**Pressure as a means of fixing the volume per atom of MgTiO3 (I4/mcm)**

For MgTiO3 (I4/mcm), the pressure is sought that gives a volume per atom of 10.305 Å³, with a tolerance of 0.020 Å³. All runs use PBE in Quantum ESPRESSO 7.5. No setting other than 0, 2, 4 and 6 GPa can be used in the runs.

At 0 GPa the first result is 10.648 Å³. The current result is too high. It is known that pressure lowers the volume per atom, so the search moves to 2 GPa, where the value is 10.529 Å³.

Estimate (straight line through the last two runs): about 5.8 GPa. Next run at 6 GPa, nearest available. Result: 10.312 Å³. With this result inside the tolerance, the search is concluded.